## Finding the share of Sb replaced by As that gives GaSb (zinc blende) a wanted transverse speed of sound

Here we search for the share of Sb replaced by As that gives GaSb (zinc blende) a transverse speed of sound of 2.57 km/s, within 0.03 km/s, using LDA in VASP 6.6.1. Keep in mind that runs can be done at 0, 25, 50, 75 and 100 % and nowhere in between.

At 100 %, the first result is 2.90 km/s.

The first result, taken at an end of the range, was too high. That leaves settings on one side only, so we go on with 50 %, which yields 2.58 km/s.

That is close enough to the target of 2.57 km/s, and we are done after two runs.